Calculations with PBEsol in VASP 6.6.1 are used to find the pressure for which Fe3Ni (Fm-3m) attains a mean nearest-neighbour distance of 2.3916 Å, to within 0.0020 Å. The settings considered here are restricted to 0, 3, 6, 9 and 12 GPa.

The first run, at 0 GPa, yields 2.4337 Å. It is known that pressure usually brings the atoms closer together. With the current value too high, the calculation was therefore repeated at 3 GPa, which yielded 2.4223 Å. From a straight line through the two most recent results, the target is expected at about 11.1 GPa. The run is made at 12 GPa, the nearest available setting, and gives 2.3918 Å. The result is therefore sufficiently close to the target of 2.3916 Å, and no further runs were needed.

The following table gathers every run reported here, in order of execution.

```
pressure (GPa),mean nearest-neighbour distance (Å)
0,2.4337
3,2.4223
12,2.3918
```